## Progress on finding a wanted net spin moment per atom among crystals of the NiAs type

Our aim is a crystal with a net spin moment per atom of 0.531 μB, within 0.060 μB, among 12 crystals of the NiAs type. We calculate candidates one after the other with PBE in GPAW. Earlier calculations give the density of states near the Fermi level for each candidate, as the table lists.

```
candidate  DOS within 0.2 eV of the Fermi level (states/eV per atom)
AlCo                                                           0.828
CoCu                                                           0.907
FeO                                                            0.595
CrSe                                                           0.578
MnBi                                                           0.488
FeN                                                            0.549
FeAs                                                           0.950
MnN                                                            0.745
CoIr                                                           1.390
ZnCo                                                           1.049
CrSb                                                           0.558
FeSi                                                           0.739
```

The search relies on earlier results for crystals of the NiAs type, in which a higher density of states near the Fermi level mostly comes with a smaller net spin moment per atom. The search begins with CrSb. Its net spin moment per atom is 1.397 μB. To bring the value down, we take FeAs, a crystal with a higher density of states near the Fermi level of 0.950 states/eV per atom. The result is 0.518 μB. This is the crystal in question, and the search ends after two runs.